### Selection of a crystal from crystals of three elements by its formation energy

Which of 12 crystals of three elements has a formation energy of -2.73 eV/atom, within 0.10 eV/atom? This was determined by calculating the formation energy of one candidate at a time in VASP 6.6.1 with PBE+U.

The known values of mean atomic mass for all candidates are given in the following table.

```
candidate	structure	mean atomic mass (u)
Eu2Os12As7	P-6	148
Fe7IrO12	C2/m	39
Cs2Mn4O9	I-42d	42
EuInRh	Pnma	123
EuPdSn	Pnma	126
Eu3Ni7B2	P-6m2	74
V3FeO7	R-3	29
LiMnF4	Pbcn	23
Mn2FeF9	C2/c	28
EuRu4P12	Im-3	55
Cr2Si2O7	C2/m	25
GdY4Zn5	P4/mmm	84
```

Previous results on crystals of three elements were used as a guide. For these, a higher mean atomic mass has mostly been accompanied by a higher formation energy.

The first candidate is Fe7IrO12, for which a formation energy of -1.37 eV/atom is obtained. The value is too high. A candidate with a lower mean atomic mass, Cr2Si2O7 at 25 u, was calculated next and yields -2.78 eV/atom. This is therefore the crystal that was being looked for, with the target of -2.73 eV/atom met within tolerance.